The task is set for GaInN2 (Cm). At which shear strain between [100] and [010] does its band gap come to 0.42 eV, within 0.01 eV? Calculations with PBEsol in VASP are used to answer this. Runs are possible only at 0, +1.8, +3.6 and +5.4 %.

First, 0 % is tried. It gives 0.46 eV. Too high a value was returned by the first run. That run had been made at an extreme setting. For this reason the remaining candidates all lie on one side, and +3.6 % is taken next. The result is 0.38 eV. The last two runs are joined by a straight line. It meets the target at about +1.8 %. At +1.8 %, the nearest setting, 0.42 eV is found. With this, the tolerance is met after three runs. No further runs are made.